We searched 8 crystals that contain nitrogen for one with a minimum direct gap of 3.20 eV, within 0.10 eV, computing the minimum direct gap of each candidate in turn with PBE0 in the unnamed plane-wave code. Before the calculations, the structures were relaxed with a different method, LDA. For each candidate the mean atomic mass was known beforehand, as the table shows.

```json
[
  {"candidate": "GaAlN2 (P3m1)", "mean atomic mass (u)": 31.18},
  {"candidate": "InN (wurtzite)", "mean atomic mass (u)": 64.41},
  {"candidate": "Y2ScInN4 (R-3m)", "mean atomic mass (u)": 49.20},
  {"candidate": "ScAlN2 (P3m1)", "mean atomic mass (u)": 24.99},
  {"candidate": "Y2ScAlN4 (R-3m)", "mean atomic mass (u)": 38.22},
  {"candidate": "AlBN2 (P3m1)", "mean atomic mass (u)": 16.45},
  {"candidate": "Y2ScGaN4 (R-3m)", "mean atomic mass (u)": 43.56},
  {"candidate": "InAlN2 (P3m1)", "mean atomic mass (u)": 42.45}
]
```

Among crystals that contain nitrogen, a higher mean atomic mass has mostly gone with a smaller minimum direct gap in earlier results, and this guides which candidate to try.

Starting with AlBN2, we obtain 7.50 eV. Too high, so a higher mean atomic mass was needed next. Y2ScInN4, with a mean atomic mass of 49.20 u, yields 3.25 eV. With this the target of 3.20 eV is met within the tolerance, and this crystal is the answer.